The aim is to find, among 12 crystals that contain tin, a crystal whose band gap is 1.12 eV, to within 0.08 eV. Candidates are calculated one after the other using PW91 in FLEUR. The structures used here come from an earlier relaxation with LDA.

For every candidate, the mean atomic mass is known in advance. Here it is:

| candidate | structure | mean atomic mass (u) |
|---|---|---|
| Sr2TiSnO6 | P4/mmm | 43.78 |
| La2GaAg4Sn | R-3m | 112.22 |
| Ti2Fe4SnC | P4/mmm | 56.23 |
| RhSn | P2_13 | 110.81 |
| Ca2TiSnO6 | P4/mmm | 34.27 |
| PtSn4 | Ccce | 133.98 |
| AuSn | NiAs type | 157.84 |
| GeSnTe2 | Cm | 111.63 |
| SnO2 | P4_2/nmc | 50.24 |
| SiGeSn2O8 | Immm | 38.84 |
| SnC | zinc blende | 65.36 |
| GeSnO4 | Cmmm | 42.56 |

Among crystals that contain tin, a higher mean atomic mass has mostly gone with a smaller band gap in earlier results. That is a useful guide for picking the next candidate. The first crystal calculated is GeSnTe2. Its band gap is 0.22 eV. The value falls short, so the search turns to Ti2Fe4SnC, whose mean atomic mass is lower at 56.23 u. Its result is 0.00 eV. The result for Ti2Fe4SnC moved away from the target, against the rule of thumb, so the mean atomic mass is not all that counts. The search goes on. To bring the value up, a crystal with a lower mean atomic mass is needed. Ca2TiSnO6, with a mean atomic mass of 34.27 u, gives 1.90 eV. The last two results, joined by a straight line, suggest a mean atomic mass of about 43.29 u. Next is therefore Sr2TiSnO6, at 43.78 u, the nearest remaining candidate, giving 2.02 eV. Against the rule of thumb, Sr2TiSnO6 ends up further from the target. Clearly the mean atomic mass is not the only thing that matters here, so the search continues. To bring the value down, a crystal with a higher mean atomic mass is needed. SnO2, with a mean atomic mass of 50.24 u, gives 1.15 eV. That matches 1.12 eV within the tolerance, so this crystal is the one sought, found after five runs.